Our question is which of 11 crystals that contain nitrogen has a band gap of 1.11 eV, allowing a tolerance of 0.04 eV. We calculate the band gap with PBE in FLEUR, one candidate after another. For these calculations we started from crystal structures that had been relaxed with PBEsol.

The following table lists the candidates together with their mean atomic mass, which is already known.

```
candidate        mean atomic mass (u)
TaNbN2 (P-6m2)                     75
MgAgN (Pnma)                       49
Sc4AlInN6 (Cm)                     34
Y2ScInN4 (R-3m)                    49
AlSbN2 (Pmc2_1)                    44
YAlInN3 (I4mm)                     45
Ga2InN3 (Immm)                     49
Y2ScInN4 (P2/m)                    49
LuAl3N4 (P3m1)                     39
Sc2GaN3 (Immm)                     34
YScInN3 (Cmcm)                     48
```

To choose among the candidates, we rely on earlier results for crystals that contain nitrogen. In those, a higher mean atomic mass has mostly been accompanied by a smaller band gap.

The first candidate is YScInN3, and the calculation gives a band gap of 0.61 eV. The result is too low. Following our rule, we turn to LuAl3N4, which has a lower mean atomic mass of 39 u, and obtain 2.81 eV. Estimate by straight line: mean atomic mass ≈ 46 u. Next YAlInN3 (45 u): 1.09 eV. This crystal therefore meets the target of 1.11 eV within the tolerance, and the search stops after three runs.